### Volume per atom of Si7C (P-43m) as a function of biaxial strain in the (111) plane

We search for the biaxial strain in the (111) plane that brings the volume per atom of Si7C (P-43m) to 16.95 Å³. The tolerance is 0.04 Å³. All runs use Tersoff in LAMMPS. The settings available for runs are -1.6, -0.8, 0, +0.8 and +1.6 %, and no others.

At +0.8 %, the first run yields 17.15 Å³. The value so far is too high. We know that stretching a crystal usually gives it more volume. This points to -0.8 % as the next setting. It gives 16.77 Å³. A straight line through the two latest points suggests -0.04 %. Running at 0 %, as close as the settings allow, gives 16.96 Å³. This result meets the target. The search stops after three runs.